Finding a target band gap among crystals of space group I4/mcm

To find a crystal with a band gap of 3.594 eV, within 0.200 eV, candidates from a set of 8 crystals of space group I4/mcm are calculated one by one. The calculations use PBE in Quantum ESPRESSO 7.5. All crystal structures in this set come from an earlier relaxation with PBEsol.

The table below lists the mean atomic mass of each candidate, which was known before the search began.

```
candidate  mean atomic mass (u)
Ta2Ni                       140
Y5Pt2Bi                     130
Ta2B                        124
NaInTe2                      98
LaLuO3                       72
La3In4Cl                    114
SrTiO3                       37
SrHfO3                       63
```

Within crystals of space group I4/mcm, previous results show an opposite trend between the two properties: as the mean atomic mass increases, the band gap mostly decreases. The next candidate is chosen with this in mind. For the first candidate, Ta2B, the calculation gives 0.000 eV. To bring the result up, the search picks a crystal with a lower mean atomic mass: SrHfO3 (63 u). It gives 4.239 eV. Drawing a straight line through the last two points gives a mean atomic mass of roughly 72 u for the target, and the nearest remaining candidate, LaLuO3 (72 u), yields 3.030 eV. The search ends here without a match. Judging by the results so far and by the rule that guided the search, the wanted crystal should have a mean atomic mass between 63 u and 72 u, but none of the untried candidates lies in that range. The closest result was that of LaLuO3, at 3.030 eV.